## A crystal with a chosen bulk modulus among crystals that contain arsenic

Which of 10 crystals that contain arsenic has a bulk modulus of 118.5 GPa, within 2.0 GPa? The bulk modulus is calculated for one candidate at a time with PBEsol in VASP.

Known from earlier work, the mean nearest-neighbour distance of each candidate is shown below.

```
candidate                  mean nearest-neighbour distance (Å)
Al4AsP3 (Pm-3m)                                          2.545
Ca3AsF3 (Pm-3m)                                          2.662
Al3GaB2As6 (P31m)                                        2.235
Ga4SbAs2P (I-42m)                                        2.421
AlGaIn2Bi2As2 (Pmm2)                                     2.611
RbAsO3 (cubic perovskite)                                2.100
Al3BAs2P2 (P3m1)                                         2.251
BaMg2As2 (P-3m1)                                         2.822
Al3GaSb2As2 (Pmm2)                                       2.527
Al5SbAs3P (Cm)                                           2.447
```

Earlier results for crystals that contain arsenic show that those with a larger mean nearest-neighbour distance mostly have a lower bulk modulus. This guides the choice among the candidates.

Starting with AlGaIn2Bi2As2, we obtain a bulk modulus of 48.2 GPa.

This is too low, so a crystal with a smaller mean nearest-neighbour distance is next: RbAsO3, with 2.100 Å. It gives 119.2 GPa.

This result lies within the tolerance, which identifies the crystal being searched for.